Which of 14 crystals of space group R-3m has a mean nearest-neighbour distance of 2.40 Å, within 0.04 Å? We calculate the mean nearest-neighbour distance for one candidate at a time, with r2SCAN in the unnamed code.

The mean atomic mass needs no new calculation. The table shows it for each candidate.

| candidate | mean atomic mass (u) |
|---|---|
| Co3RuSi8 | 42 |
| CoNiGe4 | 68 |
| K4CdP2 | 47 |
| K4CdAs2 | 60 |
| ScTlSe2 | 102 |
| Mn4GeTe5 | 93 |
| Mg3ZnO4 | 25 |
| InP | 73 |
| Pd4Mo | 104 |
| ScVN2 | 31 |
| Pb2Se3S | 114 |
| Pb8Te4SeS3 | 146 |
| InBi | 162 |
| TiNiSi4 | 36 |

For crystals of space group R-3m, earlier results link the two properties: when the mean atomic mass is higher, the mean nearest-neighbour distance is mostly larger. We choose candidates with this in mind.

The search begins with Pd4Mo, at a mean nearest-neighbour distance of 2.74 Å.

We need a lower value, so we move to a lower mean atomic mass. CoNiGe4 has 68 u and gives 2.42 Å.

This is within the tolerance of the target, and the search stops after two runs.